Matching a wanted electron affinity within films with (11-20) faces

The search covers 8 films with (11-20) faces. Target: an electron affinity of 4.1 eV, within 0.1 eV. Each candidate is calculated in turn, with HSE03 in the unnamed code. All crystal structures come from an earlier relaxation with PBEsol.

The table lists the band gap for each candidate. The values come from earlier calculations.

```
candidate          crystal structure   film  band gap (eV)
AlIn4As2P3(11-20)                R3m  4.2 Å            2.2
ScInO3(11-20)                    R3c  8.1 Å            3.2
Li2NbBiO6(11-20)                 R-3  7.8 Å            2.2
ZnCdO2(11-20)                   P3m1  5.1 Å            2.3
ScZnGaO4(11-20)                  R3m  6.5 Å            4.1
ScAlGaN3(11-20)                 P3m1  6.4 Å            2.8
AlGa4P5(11-20)                   R3m  5.8 Å            0.8
AlBiO3(11-20)                    R-3  5.0 Å            3.8
```

For films with (11-20) faces, band gap and electron affinity tend to move in opposite directions. Earlier results show a larger band gap mostly paired with a smaller electron affinity. This steers the choice.

The opening candidate, Li2NbBiO6(11-20), yields 5.8 eV. The result exceeds the target. So the search moves to a larger band gap, picking AlBiO3(11-20) (3.8 eV). The result is 2.9 eV. By a linear estimate, the target lies near a band gap of 3.1 eV. The next candidate is ScInO3(11-20) (3.2 eV), the closest left. It gives 4.1 eV. This is the crystal that was looked for. The search took three runs.